# Determination of the pressure at which InCuSn (I4mm) attains a target density

It was to be determined at which pressure the density of InCuSn (I4mm) comes to 8.102 g/cm³ within 0.020 g/cm³. Calculations were performed with UPET at the PET-OMat-S level. For this search, computations are limited to the settings 0, 1, 2 and 3 GPa.

The first run, at 0 GPa, gave 7.707 g/cm³. So far the result is too low. It is known that pressure raises the density. Accordingly, 2 GPa is chosen as the next setting, and 7.981 g/cm³ is obtained.

A straight line through the last two runs reaches the target at about 2.9 GPa. The nearest available setting, 3 GPa, was used next and gave 8.101 g/cm³. The target of 8.102 g/cm³ is thus met within the tolerance, and the search is ended after three runs.

All runs described above are listed in the table below in the order in which they were performed.

```
pressure (GPa)  density (g/cm³)
0                         7.707
2                         7.981
3                         8.101
```